We looked for the pressure that brings the density of Pr2CuO4 (I4/mmm) to 7.08 g/cm³, with a tolerance of 0.02 g/cm³, using PET-OMat-S in UPET. The runs were limited to 0, 2.5, 5, 7.5 and 10 GPa, so no other settings were available to us.

We started at 0 GPa and got 6.83 g/cm³.

So far the value is too low. We know that pressure raises the density, so the next step was 2.5 GPa, which gave 6.96 g/cm³.

The linear estimate from the last two runs is about 4.8 GPa. We used 5 GPa, the nearest available setting, which gives 7.08 g/cm³.

That lies within the tolerance of the target, so no more runs are needed.